Calculations with MACE-MPA-0 in MACE 0.3.16 are used, one candidate at a time, to find which of 9 crystals of space group P3m1 has a volume per atom of 10.10 Å³ to within 0.70 Å³. For all candidates, the known mean atomic mass is given in the following table.

<table>
<tr><th>candidate</th><th>mean atomic mass (u)</th></tr>
<tr><td>AlGa2Sb2As</td><td>80.8</td></tr>
<tr><td>GaBSbAs</td><td>69.3</td></tr>
<tr><td>Al3Ga2BN6</td><td>26.3</td></tr>
<tr><td>Sn5C</td><td>100.9</td></tr>
<tr><td>LiAlO2</td><td>16.5</td></tr>
<tr><td>CoNiAg</td><td>75.2</td></tr>
<tr><td>Al3Ga5N8</td><td>33.9</td></tr>
<tr><td>MgSnPbS3</td><td>74.4</td></tr>
<tr><td>Si7C</td><td>26.1</td></tr>
</table>

Earlier results for crystals of space group P3m1 show that those with a higher mean atomic mass mostly have a larger volume per atom. This guides the choice among the candidates.

1. Starting with Sn5C, the calculation gives 28.83 Å³.
2. Since the value is too high, a crystal with a lower mean atomic mass is chosen next. This is Si7C, with 26.1 u, and it gives 17.99 Å³.
3. To bring the value down, the next candidate is LiAlO2, whose mean atomic mass is lower at 16.5 u. The result is 10.34 Å³.

With this result inside the tolerance, the search among crystals ends after three runs.